The task is to find the biaxial strain in the (001) plane that brings the maximum zone-centre phonon frequency without LO shift of SrTiO3 (cubic perovskite) to 694.65 cm⁻¹, within 2.00 cm⁻¹. Calculations with rigid-ion Morse in LAMMPS answer it. At present the workflow accepts just the settings 0, +1.5, +3 and +4.5 %.

At 0 %, the first calculation yields 689.10 cm⁻¹. Because the first run starts at the end of the available range and falls short of the target, the search continues only on the remaining side. Setting +1.5 % follows and yields 695.63 cm⁻¹. This lies within the tolerance, and the search closes after two runs.